I looked among 15 crystals of space group C2 for a band gap of 0.5 eV, within 0.1 eV. The band gap was calculated for one candidate after another, with PW91 in GPAW. I had relaxed the crystal structures with PBE before these calculations.

The table below gives the known mean atomic mass of every candidate.

| candidate | mean atomic mass (u) |
|---|---|
| ScInSi2O7 | 29.81 |
| ZnAl2P2I2 | 62.16 |
| HfTiSi3Ge | 63.87 |
| Si2SnSe6 | 72.08 |
| Au2BiAsO8 | 67.15 |
| K6TaNbSe16 | 73.83 |
| Li2TaNbO6 | 38.37 |
| Sb2AsPO10 | 36.39 |
| Na2TaNbO6 | 41.58 |
| NaLiTaNbO6 | 39.98 |
| Al3BiAs2O12 | 35.10 |
| TiSiO4 | 23.32 |
| SnSiO4 | 35.13 |
| CsCrP2Te7 | 103.64 |
| PdPtF8 | 45.35 |

I relied on a trend seen in earlier results for crystals of space group C2: where the mean atomic mass is higher, the band gap mostly falls. The first candidate is Al3BiAs2O12, and its band gap comes out as 1.9 eV. Too high, so I looked for a higher mean atomic mass and took ZnAl2P2I2 (62.16 u). The result is 1.1 eV. A straight line through the last two results puts the target at a mean atomic mass of about 82.45 u. Of the remaining candidates, K6TaNbSe16 comes nearest, at 73.83 u. It gives 0.5 eV. This crystal is the one I was looking for.